It is asked at which biaxial strain in the (0001) plane the Young's modulus of BaAlGeH (P3m1) reaches 99.74 GPa, within 0.60 GPa. The question is answered by calculations with PBEsol in Quantum ESPRESSO. The settings open to calculation are restricted to -2, -1, 0, +1 and +2 %.

The starting point is 0 %, for which 95.04 GPa is found. The result lies below the target, and one run does not indicate the direction of change. A second run is therefore made at +1 %, giving 91.79 GPa. A linear estimate from the last two runs places the target at about -1.4 %. The run is therefore made at -1 %, the nearest available setting, and yields 97.83 GPa. A straight line drawn through the last two points meets the target at about -1.6 %. The next run is carried out at the nearest available setting, -2 %, with the result 100.01 GPa. The tolerance is thereby met, and no further runs are needed.